# Selection of a crystal by bulk modulus from crystals of space group P-4m2 that contain lead

Among 12 crystals of space group P-4m2 that contain lead, a crystal with a bulk modulus of 79.16 GPa, within 3.00 GPa, was sought by calculating the bulk modulus of one candidate after another with PET-OMat-S in UPET 0.3.1. The table below lists the candidates together with their mean nearest-neighbour distance, taken from earlier calculations.

| candidate | mean nearest-neighbour distance (Å) |
|---|---|
| Ca2Sn2Pb3Sb | 3.43 |
| Si14GePb | 2.39 |
| GePb4C3 | 2.40 |
| Ca2SnPb3Sb2 | 3.44 |
| GePb2C | 2.49 |
| MnAl2RePb2 | 2.69 |
| Ni3Pt3Pb2 | 2.79 |
| Ge2SnPb | 2.73 |
| Ge3Pb | 2.60 |
| Ca2Pb3Sb3 | 3.40 |
| Y2MnIrPb2 | 2.94 |
| Fe3Co3Pb2C2 | 2.11 |

Earlier results for crystals of space group P-4m2 that contain lead show that those with a larger mean nearest-neighbour distance mostly have a lower bulk modulus, and this trend guided the choice. The search begins with Fe3Co3Pb2C2, which gives 124.16 GPa. As the value is above the target, Ge3Pb is chosen next for its larger mean nearest-neighbour distance of 2.60 Å, and it gives 46.31 GPa. A straight line through the last two results puts the target at a mean nearest-neighbour distance of about 2.39 Å. Of the remaining candidates, Si14GePb comes closest with 2.39 Å, and it gives 77.77 GPa. Its result meets the target of 79.16 GPa within the tolerance, which identifies it as the crystal sought.